We screen 10 crystals that contain titanium for an elastic constant C33 of 422.88 GPa, within 10.00 GPa, calculating one candidate after another with MACE-MPA-0 in MACE 0.3.16.

Earlier calculations give the volume per atom of each candidate, listed below.

```
candidate,structure,volume per atom (Å³)
CeTiS2,R-3m,18.7
TiS,I4_1md,14.8
TiNbAl2Co8,R3m,12.3
Zr6TiTe2,P-62m,21.9
HfTi2N3,P-3m1,10.3
TiCu,WC type,14.5
TiSiO4,I-4m2,10.3
TiIr3Ru3Mo,P4mm,14.6
TiPbTeO2,P4/mmm,19.0
TiTaSiC,R3m,13.5
```

For crystals that contain titanium, earlier results show that a larger volume per atom mostly goes with a lower elastic constant C33, and the choice of candidates follows this. TiPbTeO2 comes first and gives 91.99 GPa. This is too low, so a crystal with a smaller volume per atom is next: HfTi2N3, at 10.3 Å³. It gives 422.11 GPa. The result meets the target of 422.88 GPa within tolerance, and the search ends with this crystal after two runs.